This search determines the pressure that gives AlNiCu2 (F-43m) a density of 7.89 g/cm³ within 0.01 g/cm³. Each run is a PET-MAD-S 1.6 calculation in UPET. Results can be obtained for 0, 1.5, 3 and 6 GPa, and for no setting in between or beyond.

The search begins at 3 GPa, which gives 7.75 g/cm³. So far the result is too low. It is known that pressure raises the density. This points to 6 GPa as the next setting, and it gives 7.88 g/cm³. This is within the tolerance, and the search ends here.